The target is a longitudinal speed of sound of 3.8 km/s, with a tolerance of 0.1 km/s, and the candidates are 12 crystals of space group Imm2. Their longitudinal speed of sound is calculated one by one with PET-OMAD-S in UPET 0.3.1.

Earlier calculations provide the volume per atom of each candidate, and the table below summarises them.

| candidate | volume per atom (Å³) |
|---|---|
| W5MoN6 | 10.07 |
| Al2GaP2N | 16.71 |
| AlIn2As3 | 26.30 |
| Si3GeSn2 | 24.86 |
| Si9Sn | 21.20 |
| Al2In3Sb3N2 | 22.72 |
| Cd2HgS3 | 24.92 |
| GaIn2AsN2 | 17.51 |
| AlIn2Sb3 | 32.59 |
| AlIn2P3 | 23.59 |
| Si3Ge4Sn2C | 21.16 |
| ZnCd4Te3Se2 | 30.46 |

For crystals of space group Imm2, it is known from earlier results that the volume per atom and the longitudinal speed of sound mostly move in opposite directions: those with a larger volume per atom tend to have a lower longitudinal speed of sound. This served as a guide in choosing.

The search begins with Al2GaP2N, for which the calculation gives 7.2 km/s.

As this is above the target, the next candidate is AlIn2Sb3, whose volume per atom of 32.59 Å³ is larger. Its calculation yields 3.8 km/s.

This crystal is therefore the one that was sought, found after two runs.